**Adjustment of biaxial strain in the (010) plane to set the minimum direct gap of Ba2ScNbO6 (Pmm2)**

The minimum direct gap of Ba2ScNbO6 (Pmm2) was to be brought to 1.642 eV, within 0.020 eV, by choice of the biaxial strain in the (010) plane. The runs used rev-vdW-DF2 in CP2K 2026.2. These calculations used structures relaxed previously with PBEsol. No runs were possible between or beyond the listed settings, which were -1.2, 0, +1.2 and +2.4 %.

The first run, at +1.2 %, gave 1.508 eV.

The value was too low. With only one run, the direction was unknown, so a second run followed at +2.4 %, giving 1.634 eV.

This was within the tolerance, and the search ended after two runs.